## Finding a crystal with a chosen minimum direct gap among crystals of four elements

The aim is to find which of 12 crystals of four elements has a minimum direct gap of 1.786 eV, to within 0.200 eV. The minimum direct gap is calculated with PBEsol in Quantum ESPRESSO, one candidate at a time.

For each candidate, the formation energy is already known from previous calculations and is tabulated below.

```
candidate     structure  formation energy (eV/atom)
Y2ScGaN4          P-42m                      -1.246
Ga3In2AsN4           P1                      -0.218
Ca2TaGaN4          P4mm                      -0.981
Cs2ZnCdO3            Pc                      -1.200
CaLi2GeO4         I-42m                      -2.337
K2TlBiCl6         Fm-3m                      -1.367
Li3Ag3BrCl5        P3m1                      -1.139
Cs2NaLaCl6        Fm-3m                      -2.199
ScTaGe2O6         Fm-3m                      -2.056
KNaAgI3            Pmm2                      -1.079
ZnSiSbAs     I2_12_12_1                      -0.024
Si8GeSnC10           Pm                      -0.044
```

In earlier results for crystals of four elements, a smaller minimum direct gap was mostly found where the formation energy was higher. This relation, limited to crystals of four elements, is used to select candidates.

The first candidate is Si8GeSnC10, with a minimum direct gap of 1.015 eV. This is too low, so the next candidate has a lower formation energy: Ga3In2AsN4, with -0.218 eV/atom. It gives 0.211 eV. The value for Ga3In2AsN4 departs from the target, contrary to expectation from its formation energy. Other factors play a part, and the search proceeds. Since the result falls short of the target, Ca2TaGaN4 is chosen next for its lower formation energy of -0.981 eV/atom. Its value is 1.209 eV. A linear estimate from the last two results places the target at a formation energy of about -1.422 eV/atom. The nearest remaining candidate is K2TlBiCl6, at -1.367 eV/atom, which yields 1.707 eV. The crystal sought has therefore been found, after four runs.